For ZrNbO4 (P-4m2), the biaxial strain in the (100) plane is varied until the volume per atom is 11.280 Å³ within 0.010 Å³. Each run is a PBE calculation in VASP 6.6.1. We can run at 0, +0.5, +1 and +1.5 %, nothing in between.

First run at 0 % gives 11.139 Å³.

Stretching a crystal usually gives it more volume. With the current value too low, that points to +1 %, which gives 11.281 Å³.

Close enough to 11.280 Å³, and the search stops here.